We look for the pressure that brings the mean nearest-neighbour distance of Mo5SiB2 (I4/mcm) to 2.2501 Å, allowing a deviation of 0.0020 Å. The runs are PBEsol calculations carried out in GPAW. Calculations are available only at 0, 5, 10, 15 and 20 GPa, so the answer has to be chosen from among these settings.

The first run, at 10 GPa, gives 2.2682 Å. As the value we have is too high, we use the fact that pressure usually brings the atoms closer together to decide where to go next. This points to 20 GPa, for which the calculation gives 2.2488 Å.

Since this lies within the tolerance of the target value, we stop here, having made two runs in total. Interpolating between the runs, we estimate that a value of exactly 2.2501 Å would lie at about 19.33 GPa.